There are 10 films that contain magnesium to choose from. We want one whose ionisation energy is 5.68 eV, to within 0.10 eV. The ionisation energy is calculated for each candidate in turn, with VASP at the r2SCAN+D3(BJ) level. The crystal structures were relaxed beforehand with PBEsol. We already have band gaps for all candidates from earlier calculations. They are listed below.

```json
[
  {"candidate": "Mg2Si2SeO5(100)", "crystal structure": "–", "film": "12 Å, Se at the surface", "band gap (eV)": 1.2},
  {"candidate": "MgSe(10-10)", "crystal structure": "wurtzite", "film": "14.6 Å", "band gap (eV)": 3.2},
  {"candidate": "MgSnN2(11-20)", "crystal structure": "R3m", "film": "3.4 Å", "band gap (eV)": 1.5},
  {"candidate": "YbMg2Sb2(0001)", "crystal structure": "P-3m1", "film": "14.8 Å", "band gap (eV)": 1.4},
  {"candidate": "Mg3Te2S(11-20)", "crystal structure": "P-3m1", "film": "10.0 Å", "band gap (eV)": 1.0},
  {"candidate": "Mg2ZnCdO4(001)", "crystal structure": "–", "film": "12 Å, Cd at the surface", "band gap (eV)": 0.8},
  {"candidate": "CaMgSi(001)", "crystal structure": "Pnma", "film": "16.5 Å", "band gap (eV)": 0.2},
  {"candidate": "MgZnO2(001)", "crystal structure": "–", "film": "12 Å, Zn at the surface", "band gap (eV)": 1.7},
  {"candidate": "MgS(110)", "crystal structure": "rock salt", "film": "5.5 Å", "band gap (eV)": 1.3},
  {"candidate": "Li2MgPb(0001)", "crystal structure": "P6_3/mmc", "film": "4.3 Å", "band gap (eV)": 0.6}
]
```

Among films that contain magnesium, a larger band gap mostly goes with a higher ionisation energy. This comes from earlier results. It helps us pick the next candidate.

We start with CaMgSi(001). The result is 2.62 eV. The result is below the target. The next candidate should have a larger band gap. We take MgSe(10-10), whose band gap is 3.2 eV, and get 6.51 eV. Above target. The next choice is MgZnO2(001), with a smaller band gap of 1.7 eV. Its result is 5.99 eV. A straight line through the last two results puts the target at a band gap of about 0.8 eV. Of the remaining candidates, Mg2ZnCdO4(001) comes nearest (0.8 eV). It gives 4.41 eV. A straight line through the last two points hits the target near a band gap of 1.5 eV. The best remaining match is MgSnN2(11-20), at 1.5 eV. Its result is 5.56 eV. The band gap range left open by the search is 1.5 eV to 1.7 eV. This range follows from the results so far and the rule used to pick candidates. There are no untried candidates inside it. The search therefore ends here, after five runs. Of the crystals tried, MgSnN2(11-20) came closest with 5.56 eV.